Searching among crystals that contain barium for a crystal with a prescribed density

The task is to identify, among 9 crystals that contain barium, a crystal whose density equals 5.9 g/cm³ within 0.1 g/cm³. Calculations are performed with LDA in the unnamed plane-wave code for one candidate at a time. For every candidate the mean atomic mass is known in advance, and it is given in the table below.

| candidate | mean atomic mass (u) |
|---|---|
| Ba2ScHfO6 (Fm-3m) | 59.41 |
| BaNbO3 (cubic perovskite) | 55.65 |
| Ba2ScTiO6 (Fm-3m) | 46.35 |
| BaRuO3 (cubic perovskite) | 57.28 |
| BaPbO3 (R3m) | 78.51 |
| BaTiO3 (R3m) | 46.64 |
| BaSiO3 (cubic perovskite) | 42.68 |
| Ba2ScSnO6 (Fm-3m) | 53.43 |
| Ba2ScZrO6 (Fm-3m) | 50.68 |

The choice of candidate follows a trend seen in earlier results for crystals that contain barium: where the mean atomic mass is higher, the density is mostly higher as well. The first candidate is Ba2ScHfO6, for which the density comes out as 7.1 g/cm³. The result is above the target, so we continue with Ba2ScTiO6, a candidate with a lower mean atomic mass (46.35 u), and obtain 5.9 g/cm³. The crystal therefore matches the target within the tolerance and is the one the search was looking for.